At which biaxial strain in the (100) plane does the minimum direct gap of GaCuW2O8 (P2) reach 0.619 eV, within 0.005 eV? We answer this with PBEsol calculations in VASP 6.6.1. The available settings are -1.5, -0.75, 0, +0.75 and +1.5 %. Runs at any other setting are not possible.

The first setting is 0 %. It gives 0.594 eV. This is too low. One run does not show which way to go, so we try -0.75 %. It gives 0.620 eV. It is within the tolerance. So two runs were enough to reach the target.